For AuPt (R-3m), the aim is an in-plane stress of 4.04 GPa, within 0.50 GPa. The question is what biaxial strain in the (0001) plane gets there, and PBEsol calculations in the unnamed code answer it. Not every setting is open to calculation. Runs can be carried out at -1.6, -0.8, +0.8 and +1.6 % only.

Starting at -1.6 %, the calculation gives -5.04 GPa.
The result so far is too low, and physics points the way: more stretching needs more tensile stress. Moving accordingly to +0.8 % gives 2.27 GPa.
By a linear estimate from the last two runs, the target lies near +1.38 %. The run at +1.6 %, the nearest setting available, gives 4.29 GPa.
This lands close enough to the target of 4.04 GPa, and the search stops there.